The search concerns 13 films with (001) faces, of which one with an ionisation energy of 4.694 eV (within 0.100 eV) is wanted. Each ionisation energy is calculated separately with HSE06@PBE in GPAW. Structures relaxed previously with PBEsol were used for these calculations.

Values of the band gap, obtained in earlier calculations, are given for each candidate in the following table.

| candidate | crystal structure | film | band gap (eV) |
|---|---|---|---|
| KClO4(001) | Pnma | 10.9 Å | 7.6 |
| MgZr2O5(001) | Cmcm | 5.2 Å | 5.1 |
| MgZn2O3(001) | Immm | 18.0 Å | 2.6 |
| KI(001) | rock salt | 14.0 Å | 4.9 |
| ZrSiO4(001) | I4_1/a | 5.2 Å | 6.3 |
| RuSe2(001) | Pa-3 | 8.9 Å | 1.4 |
| NaClO4(001) | Cmcm | 14.2 Å | 7.6 |
| PbSe(001) | rock salt | 15.3 Å | 1.0 |
| Bi2Se3(001) | Pnma | 11.4 Å | 1.6 |
| SrWO4(001) | I4_1/a | 5.9 Å | 6.4 |
| CaO(001) | rock salt | 9.6 Å | 4.3 |
| SnS2(001) | Fd-3m | 7.8 Å | 1.9 |
| NaZnF3(001) | Pnma | 10.8 Å | 6.2 |

Among films with (001) faces, a higher ionisation energy is mostly seen where the band gap is larger, according to earlier results. This guides the selection.

1. RuSe2(001) is calculated first and yields 5.508 eV.
2. Since the target has been exceeded, PbSe(001) is chosen for its smaller band gap of 1.0 eV, and it gives 4.635 eV.

The target is met by this crystal, so no further candidates are examined.